The question was which biaxial strain in the (001) plane brings the density of WMoO6 (Pmm2) to 5.373 g/cm³, give or take 0.010 g/cm³. I answered it with PET-OMat-S runs in UPET. The calculations can only be done at -2.4, -1.2, 0, +1.2 and +2.4 %, so those are the values to pick from.

The starting point was 0 %, which gave 5.445 g/cm³. The value so far is too high. We know that stretching a crystal usually lowers its density. So I tried +2.4 % next. It gives 5.276 g/cm³. A straight line through the last two runs reaches the target at about +1.0 %. The nearest available setting is +1.2 %. It gave 5.368 g/cm³. This lies within the tolerance of the target. The search took three runs.